Runs at different values of the biaxial strain in the (11-20) plane were performed with PBEsol in VASP in order to bring the mean nearest-neighbour distance of ScInCdO4 (R3m) to 2.089 Å, within 0.001 Å. The set of settings for which runs are possible is limited to -3, -2, -1 and 0 %.

Starting at 0 %, the calculation yields 2.108 Å.

It is known that stretching a crystal usually moves its atoms apart. With the value so far too high, −1 % was therefore calculated next, giving 2.102 Å.

A straight line through the last two results reaches the target at about −3.2 %. The nearest available setting, −3 %, gives 2.089 Å.

The result therefore agrees with the target of 2.089 Å within the tolerance, so no further runs were made. In total, three runs were required.